This search looks for the strain along [0001] under uniaxial stress that brings the volume per atom of V2CN (P-3m1) to 8.83 Å³ (tolerance 0.01 Å³). Calculations use CHGNet 0.3.0 in the chgnet package. The available settings are limited to -2, -1, 0, +1 and +2 %, and the answer must be sought among these.

At 0 % the first run comes out at 8.78 Å³.

With the value too low and knowing that stretching a crystal usually gives it more volume, we step over to +1 %. That run gives 8.80 Å³.

From a straight line through the two latest results, the target should be near +2.5 %. At +2 %, the closest option, the result is 8.83 Å³.

That is within the tolerance, so the search stops here after three runs.